The aim is to find, among 12 crystals of space group R-3m, one with a volume per atom of 25.547 Å³, to within 0.500 Å³. The volume per atom is calculated with PBE in VASP 6.6.1, one candidate at a time.

The candidates are listed below with their mean atomic mass, which is already known.

\begin{tabular}{lr}
\hline
candidate & mean atomic mass (u) \\
\hline
Ge3Sn3N8 & 49 \\
Ba2Mn3Ga2Fe12 & 66 \\
Mn2PI & 67 \\
Cr6FeMo6 & 73 \\
TaCo3 & 89 \\
RbBiO2 & 82 \\
Pb6As3P & 150 \\
Mn3BiSb & 99 \\
Tm2Co17B3 & 62 \\
Pb2TeO & 139 \\
Mn6ZnSi4 & 46 \\
CaGa2As2 & 66 \\
\hline
\end{tabular}

Among crystals of space group R-3m, a higher mean atomic mass has mostly gone with a larger volume per atom in earlier results. The choice follows this. Candidate one is Pb6As3P: 33.936 Å³. Too high, so the search moves to a lower mean atomic mass and takes TaCo3, with 89 u. The result is 11.974 Å³. A straight line through the last two results puts the target at a mean atomic mass of about 127 u. Of those left, Pb2TeO comes nearest (139 u) and gives 25.606 Å³. The result for Pb2TeO, 25.606 Å³, meets the target of 25.547 Å³.